For Si4Ge4SnC (R3m), the pressure that gives a lattice parameter a of 3.8617 Å, within 0.0030 Å, is sought with GFN1-xTB calculations in tblite. Available settings for runs: 0, 1, 2 and 4 GPa, and none in between.

Run one: 0 GPa, with 3.8823 Å.

So far the result is too high, and pressure usually shortens the lattice parameters. The search therefore moves to 1 GPa: 3.8603 Å.

This is within tolerance of the target, 3.8617 Å, and the search ends after two runs.